Using VASP with r2SCAN, we searched for the strain along [001] under uniaxial stress that brought the volume per atom of AlGa2In2As5 (Cm) to 24.998 Å³, within a tolerance of 0.009 Å³. Only the settings 0, +0.5, +1 and +1.5 % were available for the calculations.

At +1 %, the initial run resulted in 25.023 Å³. The next step followed from the fact that stretching a crystal usually gives it more volume. Given that the value so far was too high, 0 % was evaluated and produced 24.933 Å³. A straight line through the last two runs reached the target at about +0.72 %. The nearest available setting, +0.5 %, gave 24.978 Å³. The results for +0.5 % and +1 %, adjacent among the available settings, enclosed the target of 24.998 Å³, but both missed the tolerance. With 24.978 Å³, +0.5 % was the closer of the two. A linear estimate between them located the target near +0.72 %.

For reference, the complete set of runs is tabulated below in the order of execution.

```
strain (%)  volume per atom (Å³)
1                         25.023
0                         24.933
0.5                       24.978
```